A numerical search through films that contain arsenic for a wanted work function

Which of 12 films that contain arsenic has a work function of 3.399 eV, within 0.050 eV? I calculate the work function candidate by candidate with PBE in the unnamed code.

Before starting, I collect the known mean nearest-neighbour distance of each candidate from earlier calculations in a table.

| candidate | crystal structure | film | mean nearest-neighbour distance (Å) |
|---|---|---|---|
| Nb2AsP(010) | Imm2 | 6.9 Å | 2.515 |
| NbMoAs2(10-10) | P-3m1 | 11.5 Å | 2.533 |
| Al2AsP(11-20) | R-3m | 5.5 Å | 2.537 |
| NiAs(11-20) | NiAs type | 7.3 Å | 2.355 |
| HfFe2Ni2As2(001) | – | 8 Å, Fe at the surface | 2.447 |
| LaAs(110) | rock salt | 15.3 Å | 3.028 |
| Al5GaAs6(100) | C2/m | 13.4 Å | 2.587 |
| CsVAs2Te7(100) | C2 | 10.6 Å | 2.710 |
| SrPtAs(11-20) | P6_3/mmc | 4.3 Å | 2.632 |
| CsRb4Ca2As3(100) | I4/mmm | 8.2 Å | 3.305 |
| HfCo2Ni2As2(001) | – | 8 Å, Co at the surface | 2.407 |
| In4Sb2AsP(11-20) | – | 8 Å, As at the surface | 2.797 |

Among films that contain arsenic, a larger mean nearest-neighbour distance has mostly gone with a smaller work function in earlier results. I let this guide my choice. My first calculation is for HfCo2Ni2As2(001). It gives 4.574 eV. The last value is too high. I continue with CsVAs2Te7(100), whose mean nearest-neighbour distance of 2.710 Å is larger, and get 4.423 eV. With the result above the target, I go to a larger mean nearest-neighbour distance and calculate LaAs(110) (3.028 Å). It gives 3.367 eV. The result is close enough to 3.399 eV, so this crystal is my answer.